**Effect of strain along [100] under uniaxial stress on the density of NbCrN2 (P4/mmm)**

This section determines the strain along [100] under uniaxial stress at which NbCrN2 (P4/mmm) has a density of 7.04 g/cm³, within 0.01 g/cm³, using PET-OMat-S in UPET 0.3.1. Only the following settings are available for the runs: -3, -1.5, 0, +1.5 and +3 %.

The search begins at 0 %, which gives 7.08 g/cm³.

Because stretching a crystal usually lowers its density, a value that is too high calls for a move toward +1.5 %. The run there gives 7.04 g/cm³. The target of 7.04 g/cm³ is met within the tolerance, and no further runs are needed.